Search over biaxial strain in the (001) plane for Zr3HfO8 (Amm2). Goal: density 7.26 g/cm³ ± 0.02 g/cm³. Each run uses PBEsol in VASP. Runs are available only at -1.5, -0.75, 0, +0.75 and +1.5 %.

The search begins at -0.75 %, with a result of 7.37 g/cm³. Current result: too high. Because stretching a crystal usually lowers its density, the search moves to +0.75 %. Result: 7.20 g/cm³. By a linear estimate the target lies at about +0.22 %. The next run is at the nearest available setting, 0 %: 7.29 g/cm³. No setting meets the tolerance. The target 7.26 g/cm³ lies between the results of the neighbouring settings 0 % and +0.75 %, but neither is close enough. The closest is 0 %, at 7.29 g/cm³. Linear interpolation between the two reaches the target at about +0.25 %.

Complete run log, in sequence:

\begin{tabular}{lr}
\hline
strain (\%) & density (g/cm³) \\
\hline
-0.75 & 7.37 \\
0.75 & 7.20 \\
0 & 7.29 \\
\hline
\end{tabular}